Which strain along [111] under uniaxial stress gives MnGa4 (Im-3m) a volume per atom of 17.52 Å³, within 0.01 Å³? Runs with SevenNet-0 in SevenNet are carried out until this is settled. The setup permits calculations at -3, -1.5, 0, +1.5 and +3 %, and no other values can be chosen.

Starting at 0 %, the value comes out as 17.60 Å³.

The value obtained so far is too high. Since stretching a crystal usually gives it more volume, the next run uses -1.5 %, which gives 17.53 Å³. With this value the target of 17.52 Å³ is met within the tolerance, and the search is finished.